We go through 12 films that contain magnesium one at a time, computing the ionisation energy with PBE in SIESTA, until one lands within 0.070 eV of 4.637 eV. The structures come from an earlier relaxation with PBEsol, a different method from the one used here.

The table lists the band gap of every candidate, taken from earlier calculations.

```
candidate          crystal structure                    film  band gap (eV)
MgZn2CdS4(11-20)                P3m1                   5.9 Å          2.949
Mg2ZnSnO4(110)                  I4mm                   4.3 Å          2.114
MgTi2SnO6(0001)                    –  9 Å, Sn at the surface          2.876
CaMgO2(10-10)                   R-3m                   4.6 Å          1.914
MgO(110)                   rock salt                  11.9 Å          2.182
MgTiAu2Ge2(11-20)                R3m                   4.3 Å          0.245
MgHgO2(11-20)                   P3m1                   8.4 Å          1.035
MgHg4Te5(100)                  I-4m2                   9.2 Å          1.140
MgSiN2(100)                   Pna2_1                   7.9 Å          2.248
MgTaNbO6(100)                P-42_1m                   9.5 Å          2.784
MgHgTeSe(11-20)                  R3m                   4.4 Å          2.186
MgScGaO4(11-20)                  R3m                   6.6 Å          3.344
```

Earlier results for films that contain magnesium show that those with a larger band gap mostly have a higher ionisation energy. This guides the choice of candidates. We begin the search at MgO(110), which yields 4.348 eV. Since the value is too low, we try MgSiN2(100), which has a larger band gap (2.248 eV). Result: 4.607 eV. This crystal fits 4.637 eV, so the search closes after two runs.